### The share of Cl replaced by I that gives Rb2CdCl4 (I4/mmm) a chosen mean nearest-neighbour distance

The search varies the share of Cl replaced by I until the mean nearest-neighbour distance of Rb2CdCl4 (I4/mmm) matches 2.770 Å within 0.020 Å, using PBEsol in GPAW. Only the settings 0, 25, 50, 75 and 100 % are available for this search.

The initial setting is 50 %, and the result is 2.944 Å. Too high so far. Since one run cannot show the direction, the search tries 75 % next, which gives 3.044 Å.

The last two runs, joined by a straight line, point to about 7 %. The search takes 0 %, the nearest available, and obtains 2.757 Å. The value falls within the tolerance of the target, which ends the search.